The aim is to find the biaxial strain in its plane at which the electron affinity of Hf4Se3S5 (single layer) reaches 5.19 eV, within 0.01 eV. This is determined by calculations with PBEsol in GPAW 26.7.0. Runs are restricted to the settings -2.4, -1.2, 0, +1.2 and +2.4 %.

The first run, at -1.2 %, gives 5.29 eV. This value is too high, and a single run does not show which way to go. A second run is therefore made at -2.4 %, giving 5.33 eV. The direction of the last step was wrong. A run at 0 %, on the opposite side, yields 5.24 eV. A straight line through the last two runs reaches the target at about +1.3 %. The nearest available setting, +1.2 %, gives 5.19 eV. As this is within the tolerance of the target value, no further runs were made. The search required four runs.